Which of 11 crystals of space group Pm that contain selenium has a shear modulus of 21.4 GPa, within 0.5 GPa, is examined here with MACE-MPA-0 in MACE, the shear modulus being calculated for one candidate at a time. Earlier calculations provide the formation energy for each candidate, as summarized below.

```
candidate        formation energy (eV/atom)
Ga4Te2SeS                            -0.411
Mg3Zn5Se8                            -0.915
Bi2Sb2Te3Se3                         -0.022
Mg6Cd2Hg2TeSeS8                      -0.940
Mg6TeSe3S2                           -1.225
Cd2Sn2SeS3                           -0.451
Cd2SeSO8                             -1.281
Cd4Te2SeS                            -0.548
Hg8Te3Se2S3                          -0.160
Mg2Hg2TeSe3                          -0.685
TiSbTe2Se2                           -0.541
```

Earlier results for crystals of space group Pm that contain selenium show that those with a higher formation energy mostly have a lower shear modulus. This trend was used to guide the choice of candidates. The first crystal examined is Hg8Te3Se2S3, and its shear modulus is 13.3 GPa. To raise the result, a crystal with a lower formation energy is selected: Mg3Zn5Se8 (-0.915 eV/atom). Its calculation yields 21.1 GPa. The target of 21.4 GPa is reached within the tolerance, and the search was completed after two runs with this crystal.